Among 11 crystals that contain zinc, a crystal with a Young's modulus of 33 GPa, within 5 GPa, is sought. The candidates are calculated individually with PET-OMat-S in UPET. Earlier calculations provide the volume per atom for every candidate, as given in the following table.

| candidate | structure | volume per atom (Å³) |
|---|---|---|
| ZnGeAs2 | I-42d | 23.553 |
| Zn7Se3S4 | R3m | 21.646 |
| Li2MnZnO4 | P-6m2 | 10.572 |
| ZnRh | CsCl type | 13.808 |
| ZnAg | CsCl type | 16.145 |
| Nb4Zn3Ga6Si3 | Pmm2 | 15.537 |
| MgZnPb2Te4 | Cm | 34.875 |
| Hf4ZnAu | C2/m | 20.199 |
| ZnFeNiAu | Pmm2 | 13.792 |
| ZnCdSe2 | Pmc2_1 | 26.622 |
| Mn6ZnGeC2 | P4/mmm | 11.088 |

Previous calculations on crystals that contain zinc show that a lower Young's modulus is mostly found together with a larger volume per atom. The next candidate is chosen with this in mind.

The first candidate is ZnFeNiAu, with a Young's modulus of 111 GPa. The value lies above the target. Moving to a larger volume per atom, the next choice is ZnGeAs2 (volume per atom: 23.553 Å³), with the result 93 GPa. The last value being too high, MgZnPb2Te4 follows, with a larger volume per atom of 34.875 Å³. It returns 33 GPa. This is the crystal that was sought, and the search ends here.